### Screening crystals that contain carbon for a chosen elastic constant C33

Our task is to find, among 10 crystals that contain carbon, a crystal whose elastic constant C33 equals 713.0 GPa within 20.0 GPa. Calculations with PBEsol in the unnamed plane-wave code are carried out for one candidate at a time.

The formation energy of each candidate is known from earlier calculations and is listed in the following table.

| candidate | formation energy (eV/atom) |
|---|---|
| Si4PbC5 (I-4m2) | 0.179 |
| Nb3CN2 (I4/mmm) | -1.000 |
| WMoC (P3m1) | -0.090 |
| Nb4WC2N3 (P-6m2) | -0.909 |
| HfTi2C3 (P-3m1) | -0.912 |
| HfTaNb2C4 (I-4m2) | -0.751 |
| Mn2FeC6N6 (P-31m) | 0.189 |
| ZrAlWC (P6_3mc) | -0.432 |
| MoSiC2 (P6_3mc) | 0.279 |
| Nb2SnC (P6_3/mmc) | -0.539 |

Earlier results for crystals that contain carbon show that those with a higher formation energy mostly have a lower elastic constant C33. This guides the choice of the next candidate. The first candidate is WMoC. Its elastic constant C33 comes out as 528.1 GPa. Too low a value calls for a lower formation energy. The next candidate is Nb2SnC, at -0.539 eV/atom, and it yields 279.6 GPa. The rule of thumb fails for Nb2SnC, whose result lies further from the target. Other factors besides the formation energy must play a part. We continue the search. Since the value is too low, the next candidate should have a lower formation energy. We choose Nb3CN2 (-1.000 eV/atom), which gives 703.4 GPa. With 703.4 GPa, Nb3CN2 meets the target of 713.0 GPa. The search required three runs.